Matching a required mean nearest-neighbour distance within a set of crystals of four elements

The task was to find which of 13 crystals of four elements has a mean nearest-neighbour distance of 2.007 Å, within 0.030 Å. The mean nearest-neighbour distance was calculated for one candidate at a time with PBEsol in VASP 6.6.1. The table below gives the known mean atomic mass for every candidate.

```
candidate    structure  mean atomic mass (u)
LaAl2BiO6       P4/nbm                 49.78
TiCoCuPt          P4mm                 91.36
TiNbAl2Ru4      P4/mmm                 74.88
LaLuIn2O6          R32                 63.95
TiSiGeN4            Cm                 29.23
Ca2TiSiO6       P4/mmm                 25.21
BaSrBrN           P2/m                 79.72
GeSnPb2S6         Amm2                 79.81
Mg2Cd2HgSe5        R3m                 86.89
AlIn5As3P3        P3m1                 76.56
MgMnC2O6           R-3                 19.93
CuGe4Te2Se3       I4mm                 84.62
La4HfTi3O14       R-3m                 50.08
```

Previous results for crystals of four elements had shown that a higher mean atomic mass was mostly accompanied by a larger mean nearest-neighbour distance, and the next pick was based on this. TiCoCuPt was calculated first. Its mean nearest-neighbour distance came out at 2.499 Å. Too high. The next candidate, LaLuIn2O6, had a lower mean atomic mass (63.95 u) and gave 2.152 Å. Drawing a straight line through the last two points gave a mean atomic mass of about 52.50 u. La4HfTi3O14, with 50.08 u, was nearest among those left and yielded 2.063 Å. A straight line through the last two results put the target at a mean atomic mass of about 41.35 u. Of the remaining candidates, LaAl2BiO6 came nearest (49.78 u) and gave 2.013 Å. This crystal matched the requirement, and the search ended after four runs.